### Which pressure gives K2InAuI6 (P4/mmm) the lattice parameter c we want

What pressure puts the lattice parameter c of K2InAuI6 (P4/mmm) at 11.60 Å? Within 0.04 Å is good enough. We try settings one by one with PBE in VASP 6.6.1. Runs are possible at 0, 2, 4 and 6 GPa. That's the full list.

At 0 GPa, the result is 12.02 Å. That's our starting point. Our value is too high. Because pressure usually shortens the lattice parameters, the next step is 2 GPa. It gives 11.63 Å. This one is within the tolerance. So we are finished. It took two runs.